The question addressed here is what thickness of a film with (111) faces gives BaCl2 (fluorite) an ionisation energy of 7.270 eV, allowing a deviation of 0.002 eV. It is answered by calculations with LDA in GPAW 26.7.0. The crystal structures used here had previously been relaxed with PBE. The setting may take the values 4.3, 8.5, 12.8 and 17.1 Å and no others.

The first run, at 4.3 Å, gives 7.107 eV. With the first run at the outermost setting and its value too low, only settings on the opposite side are left to consider. The next run, at 12.8 Å, gives 7.266 eV.

Moving in the same direction, the search continues at 17.1 Å, as the previous step fell short. The result is 7.271 eV. As this lies within the tolerance around the target value, 7.270 eV, the search stops here after three runs.